Suppose an elastic constant C44 of 59.3 GPa is required, within 4.0 GPa. Which of 12 crystals of three elements provides it? We calculate candidates one at a time, using CP2K 2026.2 with PBE. From earlier calculations we already have the volume per atom for every candidate:

```
candidate          volume per atom (Å³)
ZnCdO2 (R3m)                     14.664
Al2CoCu (P4/mmm)                 12.488
CsNaCl2 (R-3m)                   33.096
Ni2SeS (P-6m2)                   14.566
KTlI2 (P-3m1)                    46.122
ScAlO3 (R32)                     10.316
LiIn2Rh (Heusler)                17.612
CdZnS2 (P3m1)                    23.282
LaAlO3 (R-3c)                    11.207
LiInS (P4/mmm)                   22.653
Lu2Zr2O7 (Fd-3m)                 13.027
Ge3Sn2Pb3 (P3m1)                 34.529
```

Since earlier results for crystals of three elements show that a larger volume per atom mostly comes with a lower elastic constant C44, the volume per atom serves as a guide.

We begin with KTlI2 and obtain 8.0 GPa. To bring the value up, the next candidate has a smaller volume per atom: CsNaCl2 (33.096 Å³). It returns 11.1 GPa. Too low, then. Next is LiInS, whose volume per atom of 22.653 Å³ is smaller, and it yields 9.1 GPa. For LiInS, the outcome runs against the tendency, so volume per atom does not account for everything. The search goes on. As the value falls short of the target, the next candidate should have a smaller volume per atom. This is LaAlO3, at 11.207 Å³, which gives 111.4 GPa. The last two results, joined by a straight line, point to a volume per atom of about 17.036 Å³. Nearest among those left is LiIn2Rh (17.612 Å³), which yields 58.6 GPa. With this crystal the search ends after five runs.